Calculations with PBEsol in VASP 6.6.1 serve to find the pressure at which the minimum direct gap of K2S (antifluorite) equals 3.289 eV within 0.020 eV. No settings other than 0, 2, 4, 6 and 8 GPa were accessible to the calculations.

Starting at 0 GPa, the result is 2.562 eV. The first run, at the extreme end of the available settings, gives a value below the target, so only the settings on one side remain. The next is 2 GPa, which gives 2.857 eV. By a linear estimate from the last two runs, the target lies at about 4.9 GPa. The nearest setting, 4 GPa, yields 3.094 eV. A linear estimate from the last two runs puts the target near 5.6 GPa. The closest setting available is 6 GPa, which gives 3.297 eV. This lies within the tolerance, and the search ends after four runs.